The 11 candidates are crystals of space group P3m1 that contain carbon, and the aim is a minimum direct gap of 3.430 eV within 0.090 eV. Calculations use PBE0@PBE in GPAW, one candidate per run. Structures were relaxed beforehand with PBE, not with the method used here. The mean atomic mass of each candidate is already known and is listed below.

| candidate | mean atomic mass (u) |
|---|---|
| SnC3O8 | 24 |
| CaBe2CS | 20 |
| SiC | 20 |
| ZrCdSeC | 74 |
| SiSnC2 | 43 |
| Si5GeC6 | 24 |
| SiC2 | 17 |
| Si5PbC6 | 35 |
| HfSiC2 | 58 |
| ZrSiC2 | 36 |
| Si5SnC6 | 28 |

Previous results for crystals of space group P3m1 that contain carbon indicate that a higher mean atomic mass mostly comes with a smaller minimum direct gap. Candidates were chosen with this in mind.

For Si5SnC6, taken first, the minimum direct gap is 4.087 eV. Since the last value exceeds the target, a candidate with a higher mean atomic mass is chosen. SiSnC2 (43 u) gives 3.488 eV. With this, a crystal matching the target of 3.430 eV is identified. The search ends here.